## The band gap of BaSrHf2O6 (P4/mmm) as the shear strain between [100] and [001] is varied

We want to know the shear strain between [100] and [001] for which the band gap of BaSrHf2O6 (P4/mmm) comes to 6.042 eV within 0.020 eV. Calculations with PBE0@PBE, carried out in GPAW 26.7.0, will tell us. The structures entering these calculations come from an earlier relaxation with PBEsol. You are limited to the settings 0, +1.5, +3 and +4.5 %, and no runs can be made at values in between.

We begin with a run at 0 %, which gives 6.158 eV.

Since the first run already sat at an end of the range and came out too high, the search can only move the other way. +3 % gives 6.007 eV.

One of the runs at 0 % and +3 % is above the target and the other below, so we choose +1.5 % between them. The result is 6.083 eV.

Although the target of 6.042 eV lies between the results for +1.5 % and +3 %, which are neighbours among the available settings, neither result is close enough to count. The best we can report is +3 %, giving 6.007 eV. Interpolating linearly between the two results suggests that the target would be reached at about +2.3 %.

The following table gathers the runs just described, keeping the order in which they were done.

| strain (%) | band gap (eV) |
|---|---|
| 0 | 6.158 |
| 3 | 6.007 |
| 1.5 | 6.083 |